**Finding the share of Zr replaced by Hf that gives ZrPI (P3m1) a target lattice parameter a**

At what share of Zr replaced by Hf does ZrPI (P3m1) reach a lattice parameter a of 3.8054 Å, within 0.0010 Å? I worked it out with PBE+D3(BJ) calculations in VASP. My runs are limited to 0, 25, 50, 75 and 100 %, with nothing in between.

I started at 50 % and got 3.8139 Å. The value is above the target, and with a single point I can't tell the direction, so I tried 75 % next, which gives 3.8081 Å. The change was in the right direction, just too small, so the next run was at 100 %, which gives 3.8019 Å. The target of 3.8054 Å lies between the results for 75 % and 100 %, which are neighbouring settings, but neither result is within the tolerance. The closer one is 75 %, with 3.8081 Å. A straight line between the two results reaches the target at about 86 %.